This search concerns In2AsN (P3m1): which biaxial strain in the (0001) plane brings its strain normal to the plane to -0.5 %, within 0.1 %? Each run is a calculation with PBE in VASP 6.6.1. Only the settings -1.5, -0.75, +0.75 and +1.5 % are available for runs.

The first run, at +1.5 %, gives -1.1 %. It is known that a crystal that is stretched in a plane usually gets thinner across it. With the current value too low, this points to +0.75 % as the next setting, which gives -0.5 %. Since this is within the tolerance, the search is closed, having taken two runs in total.